Matching a set mean nearest-neighbour distance within a group of crystals of space group P-3m1

The task is to find a crystal among 10 crystals of space group P-3m1 whose mean nearest-neighbour distance is 2.540 Å. A deviation of 0.040 Å is allowed. We calculate one candidate after another with PBEsol in VASP.

The following table gives the known mean atomic mass of every candidate.

| candidate | mean atomic mass (u) |
|---|---|
| LuYAl2O6 | 41.4 |
| K2W3O9 | 55.3 |
| Cs2TiF6 | 47.5 |
| GaIn2Cu3O6 | 48.8 |
| ScTaP2 | 72.0 |
| Mn2Fe3Co | 56.1 |
| GaIn2As3 | 87.4 |
| NaInB2C2 | 30.6 |
| InTl2Bi3 | 191.8 |
| KEuAu2As2 | 122.5 |

Earlier results for crystals of space group P-3m1 show a trend. Those with a higher mean atomic mass mostly have a larger mean nearest-neighbour distance. We use this to choose the next candidate.

1. We start with NaInB2C2. The result is 1.998 Å.
2. This is too low. So we pick a crystal with a higher mean atomic mass: GaIn2As3, with 87.4 u. It gives 2.742 Å.
3. The last two results give a linear estimate. The target should lie at a mean atomic mass of about 72.0 u. Among those left, ScTaP2 is closest at 72.0 u. It yields 2.527 Å.

The value agrees with 2.540 Å within the tolerance. So this crystal is the one we wanted.